A series of SevenNet-l3i5 calculations with SevenNet 0.13.0 was used to identify the biaxial strain in the (001) plane at which the density of YSc2InN4 (I-4m2) comes to 5.501 g/cm³, within 0.008 g/cm³. Calculations are available only at the following settings: 0, +0.75, +1.5 and +2.25 %.

At +0.75 %, the calculation gives 5.612 g/cm³. It is known that stretching a crystal usually lowers its density. As the value so far was too high, the search moved to +2.25 %, where the result was 5.503 g/cm³. This lies within the tolerance of the target value, and the search therefore stops here.